Here is a search problem. Which of these 8 crystals of space group P3 has an effective hole mass of 0.5 mₑ to within 0.1 mₑ? We answer it with VASP at the r2SCAN level, one candidate after another. For each candidate, the band gap is known from earlier calculations and is shown in the table.

<table>
<tr><th>candidate</th><th>band gap (eV)</th></tr>
<tr><td>Na2SnBiAsS6</td><td>1.16</td></tr>
<tr><td>AlGaIn4N6</td><td>0.80</td></tr>
<tr><td>GaIn4BN6</td><td>0.61</td></tr>
<tr><td>Si2GePbO8</td><td>2.44</td></tr>
<tr><td>Si3CO8</td><td>6.33</td></tr>
<tr><td>Sc3Al3Ga3In2BN12</td><td>2.07</td></tr>
<tr><td>Tl2SnBiAsS6</td><td>1.18</td></tr>
<tr><td>Si3GeO8</td><td>5.45</td></tr>
</table>

This trend holds for crystals of space group P3 in earlier results: a larger band gap mostly comes with a larger effective hole mass. It helps us decide which candidate to try.

The first candidate is AlGaIn4N6. Its effective hole mass comes out as 0.3 mₑ. Since the result is too low, Tl2SnBiAsS6 comes next. Its band gap of 1.18 eV is larger. The calculation gives 1.1 mₑ. The last two results define a straight line that meets the target at a band gap of around 0.90 eV. The nearest remaining crystal is Na2SnBiAsS6 (1.16 eV), which gives 1.0 mₑ. At this point the exercise has a clear outcome. Following the rule, the wanted crystal should have a band gap from 0.80 eV to 1.16 eV, but no untried candidate lies in that interval. Of the crystals we did compute, AlGaIn4N6 came nearest, with 0.3 mₑ. In all, the search took three runs.